### MnCo (WC type): finding the strain along [0001] under uniaxial stress that gives the wanted volume per atom

Question: at which strain along [0001] under uniaxial stress does the volume per atom of MnCo (WC type) reach 9.930 Å³, within 0.020 Å³? Calculations with PBEsol in VASP 6.6.1 are used to find out. Calculations are limited to -3, -1.5, 0, +1.5 and +3 %.

Starting at 0 %, the calculation gives 10.007 Å³. So far the value is too high. Known from physics: stretching a crystal usually gives it more volume. Next run uses -3 % and gives 9.858 Å³. The last two runs, joined by a straight line, put the target near -1.6 %. Next is -1.5 %, the nearest available, with 9.929 Å³. That is within the tolerance of the target, so the search stops here.